### BaS2 (C2/c): setting the minimum direct gap by way of the biaxial strain in the (001) plane

Here the task is to find which biaxial strain in the (001) plane gives BaS2 (C2/c) a minimum direct gap of 1.59 eV, within 0.01 eV, and PBEsol calculations in VASP 6.6.1 do the work. Now, runs can be done at 0, +1, +2 and +3 %, but not at any other setting.

Our opening run at 0 % yields 1.54 eV. An extreme setting was tried first, and its value is too low. The search therefore moves to the remaining side, starting with +1 %, which yields 1.59 eV. That result is within the tolerance, and the search ends.